### A target maximum gap near the Fermi level among aluminium-doped crystals

For 11 aluminium-doped crystals, the question is which one has a maximum gap near the Fermi level of 0.632 eV, give or take 0.100 eV. The maximum gap near the Fermi level of each candidate is calculated in turn with PBEsol in VASP.

From earlier calculations, the candidates have the following values of the distance to the site's neighbours.

| candidate | crystal structure | defect | mean distance to neighbours (Å) |
|---|---|---|---|
| Mg3ZnO4 | Pm-3m | Al-doped, cell of 32 atoms | 1.9487 |
| MgZnO2 | R-3m | Al-doped, cell of 32 atoms | 1.9765 |
| ZnCdSeS | P3m1 | Al-doped, cell of 36 atoms | 2.3641 |
| SiC5 | P3m1 | Al-doped, +0.75% biaxial strain in the (0001) plane, cell of 54 atoms | 1.8784 |
| Cd3HgS4 | Amm2 | Al-doped, cell of 32 atoms | 2.2890 |
| GaP | I-4m2 | Al-doped, +2.4% biaxial strain in the (001) plane, cell of 32 atoms | 2.3809 |
| GeSn3O8 | Pmmm | Al-doped, cell of 24 atoms | 1.9642 |
| Sc2O3 | R-3c | Al-doped, cell of 40 atoms | 1.9815 |
| Mg4ZnO5 | R-3m | Al-doped, cell of 40 atoms | 1.9726 |
| Si4Ge5Sn | Cm | Al-doped, cell of 30 atoms | 2.4590 |
| ZnCd2Te3 | I-4m2 | Al-doped, cell of 30 atoms | 2.6997 |

Guided by earlier results for aluminium-doped crystals, the search assumes that a larger distance to the site's neighbours mostly means a smaller maximum gap near the Fermi level. First in line is Al-doped ZnCdSeS, with a maximum gap near the Fermi level of 0.293 eV. With the result too low, Al-doped Cd3HgS4 follows, having a smaller distance to the site's neighbours of 2.2890 Å. It gives 0.660 eV. This is the crystal that was looked for, so the search ends here.